W3Si4Ge2 (Cm): biaxial strain in the (001) plane required for a target mean nearest-neighbour distance

Calculations with PBE in VASP 6.6.1 determine at which biaxial strain in the (001) plane the mean nearest-neighbour distance of W3Si4Ge2 (Cm) reaches 2.6517 Å within 0.0010 Å. Calculations are available only at 0, +0.75, +1.5 and +2.25 %.

The calculation at 0 % comes first and gives 2.6269 Å. The value so far is too low. Since stretching a crystal usually moves its atoms apart, the next setting is +1.5 %, which gives 2.6444 Å. A straight line through the last two runs reaches the target at about +2.13 %. The nearest available setting, +2.25 %, gives 2.6521 Å. The result matches the target of 2.6517 Å within tolerance, and no further runs are needed.